## Finding the biaxial strain in the (001) plane that gives PdPt5SiGe2 (Amm2) a chosen mean nearest-neighbour distance

Our goal: tune the biaxial strain in the (001) plane until the mean nearest-neighbour distance of PdPt5SiGe2 (Amm2) comes to 2.4810 Å, to within 0.0010 Å. Each run is a MACE-MPA-0 calculation done in MACE. The settings we can run are 0, +0.8, +1.6 and +2.4 %, and those are the only ones available to us.

A first run at 0 % gives 2.5028 Å. Since the first run sat at one end of the range and its value was already too high, there is only one direction left to go. So we move to +1.6 %, which gives 2.4891 Å.

A straight line through the two most recent points crosses the target at about +2.55 %. Running at the nearest setting, +2.4 %, gives 2.4803 Å. This is close enough to 2.4810 Å, and we can stop after three runs.